Here the candidates are 16 films that contain aluminium, and the target is an ionisation energy of 8.18 eV within 0.10 eV. We compute it with HSE06@PBE in GPAW for one crystal at a time. The structures used here were not relaxed with the same method: they had been relaxed with PBEsol beforehand. Previous calculations have already given the band gap of all candidates, summarised below.

| candidate | crystal structure | film | band gap (eV) |
|---|---|---|---|
| Al3In3SbAs3P2(10-10) | P31m | 12.4 Å | 1.7 |
| AlInTeC(11-20) | R3m | 7.7 Å | 1.6 |
| AlAgSe2(110) | I-42d | 4.2 Å | 3.5 |
| AlGaO3(11-20) | R3c | 4.9 Å | 3.7 |
| AlGaSe3(010) | Cm | 3.8 Å | 1.8 |
| Al2SbP(11-20) | P3m1 | 8.2 Å | 1.8 |
| Al2InAs3(11-20) | P3m1 | 6.2 Å | 1.0 |
| AlGaSbP(11-20) | R3m | 8.2 Å | 1.4 |
| GaAlAs2(110) | Pmn2_1 | 3.6 Å | 0.7 |
| TaAlO4(001) | C2/m | 12.3 Å | 5.8 |
| AlGa4N5(100) | I-4 | 10.6 Å | 0.6 |
| Al3Sb2P(100) | Imm2 | 4.2 Å | 2.3 |
| Al6SbAsP4(010) | Cm | 17.9 Å | 1.2 |
| AlGaInN3(001) | P2_1 | 4.9 Å | 2.4 |
| LiAlF4(110) | – | 9 Å, F at the surface | 8.9 |
| Al2Ga2In2Sb3As3(100) | – | 8 Å, Sb at the surface | 0.9 |

Earlier results for films that contain aluminium show that those with a larger band gap mostly have a higher ionisation energy. We use this to decide which candidate to try next.

The first candidate is Al2Ga2In2Sb3As3(100), and its ionisation energy comes out as 4.65 eV.

The result is below target, so TaAlO4(001), with a larger band gap of 5.8 eV, is next. It gives 8.12 eV.

The search ends here, since this is the crystal we wanted.